**Pressure as a means of setting the shear modulus of HfN (rock salt)**

At which pressure does the shear modulus of HfN (rock salt) reach 181.82 GPa, within 0.90 GPa? This was determined by PBEsol calculations in VASP. Runs can be carried out at 0, 3, 6 and 12 GPa and at no other settings.

Starting at 0 GPa, the calculation returns 172.60 GPa. With the first run at the outermost setting and its value too low, only settings on the opposite side are left to consider. The next run, at 3 GPa, gives 177.44 GPa. A straight line through the last two runs reaches the target at about 5.7 GPa. The nearest available setting, 6 GPa, gives 182.12 GPa. The tolerance is satisfied with this run, which concludes the search after three runs.

The table below lists each run described above, in the sequence in which it was performed.

```
pressure (GPa)  shear modulus (GPa)
0                            172.60
3                            177.44
6                            182.12
```